The question is simple: for which biaxial strain in the (001) plane does the density of KCdSb (P4/nmm) come to 4.914 g/cm³, within a margin of 0.009 g/cm³? Calculations with PBEsol in VASP supply the answer. The calculations can only be run at a fixed set of settings, however: -3, -2, -1 and 0 %.

We begin at 0 %, which yields 4.856 g/cm³. So far the value is too low. Since stretching a crystal usually lowers its density, the next setting to try is −2 %, which gives 4.978 g/cm³.

A linear estimate from the last two runs points to roughly −1.0 %, so the next run is at −1 %, the nearest available, giving 4.917 g/cm³. That is within the tolerance, so the search stops here.

The table below lists every calculation described above, in the order in which it was carried out.

| strain (%) | density (g/cm³) |
|---|---|
| 0 | 4.856 |
| −2 | 4.978 |
| −1 | 4.917 |